# Searching among crystals that contain sulfur for a given band gap

Using PBE in GPAW, we calculate the band gap of 11 crystals that contain sulfur one at a time until one reaches 0.992 eV, within 0.060 eV. For reference, the table lists the formation energy of each candidate, taken from earlier calculations.

```
candidate          formation energy (eV/atom)
NaLi2Bi3S6 (C2/m)                     −0.7474
Zn2Pb2Se3S (Pm)                       −0.4743
Ni2TeS (P-6m2)                        −0.1542
Zn4TeSe2S (I-4)                       −0.6541
CdPbS2 (P3m1)                         −0.4909
Pb4TeSe2S (Pm)                        −0.4295
HgPb2S3 (Immm)                        −0.3566
Cu3CS (Pmmm)                           0.5826
GeSnSeS (Pmm2)                        −0.2992
FeS (Pnma)                            −0.2731
Ba2Hf2SO5 (Pmmm)                      −2.9125
```

Since earlier results for crystals that contain sulfur show that a higher formation energy mostly comes with a smaller band gap, we choose the next candidate with this in mind.

CdPbS2 is calculated first, and its band gap is 1.238 eV.

The value is too high. A higher formation energy should help, so we take Ni2TeS, whose formation energy is −0.1542 eV/atom, and obtain 0.000 eV.

Taking the last two results as points on a straight line places the target at a formation energy near −0.4240 eV/atom. With −0.4295 eV/atom, Pb4TeSe2S is the nearest remaining candidate. It gives 1.054 eV.

Drawing a straight line through the last two results, we expect the target near a formation energy of −0.4133 eV/atom. The closest remaining candidate is HgPb2S3 (−0.3566 eV/atom), which yields 0.000 eV.

After four runs, the search stops without finding the crystal it was meant to find. The rule behind the search and the values obtained so far place the wanted formation energy between −0.4295 eV/atom and −0.3566 eV/atom, but no remaining candidate has a formation energy in that range. Of the crystals computed, Pb4TeSe2S came closest, with 1.054 eV.